### A crystal of the required electron affinity among films with (11-20) faces that contain arsenic

The target was an electron affinity of 3.5 eV, with a tolerance of 0.1 eV, and the candidates were 14 films with (11-20) faces that contain arsenic. Each run used PBE in SIESTA and covered a single candidate. The calculations started from structures that had been relaxed with PBEsol.

Before the search, we gathered the band gap of each candidate from earlier calculations:

```
candidate          crystal structure                    film  band gap (eV)
AlGaAsN(11-20)                  P3m1                   5.3 Å          0.583
GaAlAs2(11-20)                   R3m                   4.0 Å          1.782
AlGaSbAs(11-20)                    –  8 Å, Sb at the surface          0.525
Al2GaAsP2(11-20)                P3m1                   7.8 Å          1.217
Ga3Sb2As(11-20)                 P3m1                   4.2 Å          1.232
In3As2P(11-20)                  P3m1                   8.5 Å          1.157
AlIn2Sb2As(11-20)               P3m1                   6.6 Å          0.331
In3SbAsP(11-20)                 P3m1                   4.4 Å          1.608
GaInAs2(11-20)                   R3m                   8.3 Å          1.183
AlAs(11-20)                 wurtzite                  12.0 Å          1.626
Ga4InAs2P3(11-20)                R3m                   6.0 Å          0.386
AlGaInAs3(11-20)                P3m1                   8.2 Å          1.167
AlGa3AsP3(11-20)                 R3m                   9.7 Å          0.875
RbCd4As3(11-20)                 R-3m                   4.5 Å          1.267
```

The choice was guided by earlier results for films with (11-20) faces that contain arsenic: among them, a larger band gap mostly came with a smaller electron affinity.

For the first candidate, In3As2P(11-20), the calculation gave 3.8 eV.

The last value exceeded the target, so RbCd4As3(11-20), with its larger band gap of 1.267 eV, was calculated next, giving 2.6 eV.

Treating the last two results as lying on a straight line suggested a band gap of about 1.184 eV, so GaInAs2(11-20), with 1.183 eV, was calculated next, yielding 3.7 eV.

Since the last result was too high, a candidate with a larger band gap was taken. For Ga3Sb2As(11-20) (1.232 eV), 3.6 eV was obtained.

The result was within the tolerance of the target, which identified this crystal as the one sought.